The task is to identify which of 11 films that contain niobium has a work function of 4.439 eV, within 0.040 eV. The work function is calculated with PBE in GPAW 26.7.0, one candidate at a time. The mean nearest-neighbour distance of each candidate is known from earlier calculations and is listed below.

```
candidate	crystal structure	film	mean nearest-neighbour distance (Å)
Nb2C(10-10)	CdI2 type	8.1 Å	2.148
NbVAsP(100)	Imm2	5.0 Å	2.460
TaNbP4(010)	Cm	6.6 Å	2.395
Nb2Mn(0001)	–	11 Å, Nb at the surface	2.636
TaNbGa6(010)	C2/m	5.7 Å	2.675
Ta2NbTe6(010)	Cm	5.4 Å	2.691
TiNbC2(10-10)	R-3m	4.5 Å	2.029
NbNiSi(101)	P4_2/mmc	13.2 Å	2.369
Ta2NbC3(001)	I4/mmm	20.2 Å	2.196
NbMo(110)	CsCl type	11.4 Å	2.745
ZrNbC2(11-20)	R-3m	8.1 Å	2.176
```

In earlier results for films that contain niobium, the crystals with a larger mean nearest-neighbour distance mostly also have a larger work function. The search makes use of this.

For NbNiSi(101), the first candidate, the work function comes out as 3.468 eV. The value is below the target. A larger mean nearest-neighbour distance is therefore sought, and NbMo(110) (2.745 Å) is calculated next, giving 4.439 eV. It is thus the crystal that was sought, and the search ends here.